**Looking through crystals of space group Imm2 that contain sulfur for the right minimum direct gap**

Which of these 11 crystals of space group Imm2 that contain sulfur has a minimum direct gap of 2.3 eV, within 0.1 eV? I calculated the minimum direct gap one candidate at a time with r2SCAN in the unnamed code. Here is the formation energy for each candidate, taken from earlier calculations.

| candidate | formation energy (eV/atom) |
|---|---|
| Ga2Se2S | -0.74 |
| Zn3TeSeS | -0.76 |
| Ba3In2S3O3 | -1.92 |
| Zn3SeS2 | -0.94 |
| Mg3SeS2 | -1.59 |
| In2Se2S | -0.70 |
| Cd3TeSeS | -0.69 |
| ZnHg2TeS2 | -0.40 |
| MgZn4S5 | -1.12 |
| Al2Se2S | -1.09 |
| Cu2GeTeS2 | -0.31 |

The choice leans on earlier results for crystals of space group Imm2 that contain sulfur, where a higher formation energy has mostly meant a smaller minimum direct gap.

I started with In2Se2S, which gives a minimum direct gap of 1.2 eV. The result is below the target, so the next candidate should have a lower formation energy. MgZn4S5 has -1.12 eV/atom and comes out at 2.9 eV. The last two results, joined by a straight line, point to a formation energy of about -0.97 eV/atom. Among the candidates left, Zn3SeS2 is nearest, with -0.94 eV/atom, and gives 2.3 eV. This result fits, so this crystal is the answer and the search ends.